Using PBEsol in VASP, we calculate the formation energy of 8 crystals that contain aluminium one by one until we find a value within 0.070 eV/atom of -1.699 eV/atom.

For each candidate we already have the mean nearest-neighbour distance from previous calculations, as listed here:

```
candidate       structure  mean nearest-neighbour distance (Å)
AlGaC        half-Heusler                                2.363
Al3AsN2              P3m1                                1.988
AlInO3               Imma                                1.940
Al2In2As3P           Amm2                                2.472
Al4Ga4Sb6PN         I-42m                                2.447
Ti3Nb3Al2C4          P3m1                                2.252
Sc2AlGaN4            P2/m                                2.114
AlCuO2               P3m1                                1.825
```

We rely on a trend seen earlier for crystals that contain aluminium: where the mean nearest-neighbour distance is larger, the formation energy is mostly higher as well. This helps decide which candidate comes next. Starting with AlGaC, we obtain 0.966 eV/atom. That is above the target, so the next candidate should have a smaller mean nearest-neighbour distance: AlCuO2, whose mean nearest-neighbour distance is 1.825 Å. It gives -1.686 eV/atom. This is close enough to the target, and the search among the candidates ends here after two runs.